### Candidates among crystals of space group R3 with a prescribed band gap

We sought, among 8 crystals of space group R3, one with a band gap of 5.773 eV, within 0.100 eV. The band gap was calculated for one candidate at a time, using PBE0@PBE in GPAW 26.7.0. All calculations were performed on structures relaxed beforehand with LDA. The table below lists the known mean atomic mass of each candidate.

| candidate | mean atomic mass (u) |
|---|---|
| ZnCdSn2O6 | 51 |
| Li2TaNbO6 | 38 |
| SnPbBi2O6 | 84 |
| Cd6TeSe5 | 100 |
| Mg2SiGeO6 | 25 |
| NaLiTaNbO6 | 40 |
| NaLiTa2O6 | 49 |
| NaLiNb2O6 | 31 |

Among crystals of space group R3, a higher mean atomic mass has mostly gone with a smaller band gap in earlier results. The search was guided by this relation. Starting with ZnCdSn2O6, we obtain a band gap of 3.814 eV. The result falls short of the target. Moving to a lower mean atomic mass, we calculated Mg2SiGeO6 (25 u) and obtained 7.645 eV. From the last two results, a straight line meets the target at a mean atomic mass of roughly 38 u. Among those left, Li2TaNbO6 is nearest with 38 u, and its result is 6.201 eV. Following the linear estimate of about 42 u for the mean atomic mass, the next candidate was NaLiTaNbO6 (40 u), which yields 5.869 eV. This crystal is therefore the one sought, and the search ended after four runs.